The aim is to find, among 10 crystals of the NiAs type, a crystal whose lattice parameter a is 4.33 Å to within 0.07 Å. Candidates are calculated one after another using MACE-MPA-0 in MACE. Each candidate is listed below together with its known mean atomic mass.

| candidate | mean atomic mass (u) |
|---|---|
| CrAs | 63.46 |
| PbTe | 167.40 |
| CrP | 41.48 |
| SrO | 51.81 |
| CrN | 33.00 |
| CoNi | 58.81 |
| ZrN | 52.62 |
| CoB | 34.87 |
| CoSe | 68.95 |
| SmGd | 153.81 |

In earlier results for crystals of the NiAs type, the mean atomic mass and the lattice parameter a mostly rise together, so that a higher mean atomic mass tends to accompany a larger lattice parameter a. This informs the choice of candidate.

The first result, for ZrN, is 3.18 Å. The last value being too low, PbTe follows, with a higher mean atomic mass of 167.40 u. It returns 4.59 Å. From the last two results, a straight line indicates a mean atomic mass of roughly 146.23 u. SmGd, whose mean atomic mass of 153.81 u is nearest among those left, gives 3.63 Å. For the target of 4.33 Å, the mean atomic mass should lie between 153.81 u and 167.40 u, according to the results obtained and the rule applied throughout the search. No untried candidate falls within that window, and the search therefore ends here without a result. The closest value, 4.59 Å, was found for PbTe.